### Target change in volume per atom of Fe2NiRu (P4/mmm): scan over pressure

Calculations with MACE-MPA-0 in MACE were run for Fe2NiRu (P4/mmm) to find the pressure giving a change in volume per atom of -4.90 %, within 0.30 %. Calculations were possible only at 5, 10, 15 and 20 GPa, so the search was restricted to these settings.

We started at 20 GPa, which gave -8.32 %. The opening run sat at one end of the range of settings, and its result was too low. That left settings on one side only, and the run at 15 GPa that followed gave -6.65 %. A straight line through the last two runs reached the target at about 9.8 GPa. The nearest available setting was 10 GPa, which gave -4.77 %. This was close enough to the target, and we stopped the search at that point.